Here we search for the pressure that gives VCoSe4 (Cmmm) a density of states near the Fermi level of 0.772 states/eV per atom, within 0.006 states/eV per atom. Each run is a calculation with LDA in VASP. We can only run the calculations at the following settings: 0, 2.5, 5, 7.5 and 10 GPa. Values in between are not available.

We start at 0 GPa and get 0.804 states/eV per atom. Here is what we know so far: the first run used the end of the range, and its value is too high. The remaining settings all lie on one side of it. Trying 5 GPa next, we get 0.742 states/eV per atom.

The linear estimate from the last two runs is about 2.6 GPa. The closest setting we can use is 2.5 GPa, which gives 0.771 states/eV per atom. This falls within the tolerance, so the search is finished.